The change in volume per atom of CoSi2 (fluorite) is to be brought to -0.8 %, within 0.1 %, by choosing the pressure. Each run is an r2SCAN calculation in GPAW 26.7.0. Restrict the search to 1.5, 3, 4.5 and 6 GPa, since these are the only settings at which runs can be carried out.

Starting at 3 GPa, the calculation gives -1.5 %.

This is too low, and one run does not show which way to go, so a second run is made at 1.5 GPa. It gives -0.7 %.

That is close enough to the target, so we stop here.